On the pressure required for a given lattice parameter a of Ni2SbAs (P-6m2)

At which pressure does the lattice parameter a of Ni2SbAs (P-6m2) come to 3.7130 Å, within 0.0030 Å? Calculations with PBEsol, carried out in VASP, are used to answer this. The settings for which runs can be made are limited to 0, 2, 4, 6 and 8 GPa. Values between or beyond these cannot be calculated.

The first run, at 0 GPa, gives 3.7621 Å.
It is known that pressure usually shortens the lattice parameters. As the value so far is too high, the next setting lies on the side this indicates, and the run at 2 GPa gives 3.7451 Å.
The straight line through the two most recent results meets the target at roughly 5.8 GPa. At 6 GPa, the nearest setting available, the result is 3.7134 Å.
The result agrees with the target of 3.7130 Å within the tolerance, so the search is complete after three runs.